For RbH (rock salt), the lattice parameter a depends on the share of Rb replaced by Cs. The aim is to find the setting that gives 5.9352 Å within a tolerance of 0.0200 Å, and PBEsol calculations in Quantum ESPRESSO 7.5 are used for this. Only a limited set of settings is available for the calculations, namely 0, 25, 50, 75 and 100 %.

First, the calculation is carried out at 75 %. The result is 6.1860 Å. A value above the target is obtained, and a second point is needed to see the trend. At 50 %, the result is 6.1140 Å.

The change was in the right direction but too small. A run at 25 %, further along, yields 6.0280 Å. The last step went in the right direction but not far enough, so the setting is moved further, to 0 %. This gives 5.9262 Å. Since this lies within the tolerance, no further run is needed.